At which share of As replaced by Sb does the volume per atom of Al2Ga3As4P (Cm) reach 24.3 Å³, within 0.2 Å³? We answer this with PET-OMat-S calculations in UPET 0.3.1. Runs can be performed at 0, 25, 50, 75 and 100 %, but not at any intermediate setting.

The first calculation, at 75 %, yields 26.7 Å³.

That is above the target. A second run, at 25 %, gives 24.3 Å³ and shows the direction. This is within the tolerance, so the search ends here after two runs.